# Control of the bulk modulus of ZnSe (zinc blende) by way of the share of Zn replaced by Mg

For ZnSe (zinc blende), the bulk modulus is to be brought to 51.15 GPa, within 0.90 GPa, by varying the share of Zn replaced by Mg. Calculations with PBEsol in VASP supply the values. Runs can be performed at 0, 25, 50, 75 and 100 % and at no other settings.

Starting at 100 %, the calculation returns 48.06 GPa.

A value too low at the extreme setting leaves settings on one side only. Of these, 75 % comes next. Its result is 51.56 GPa. The target was 51.15 GPa. This result is within the tolerance, so no further run is needed.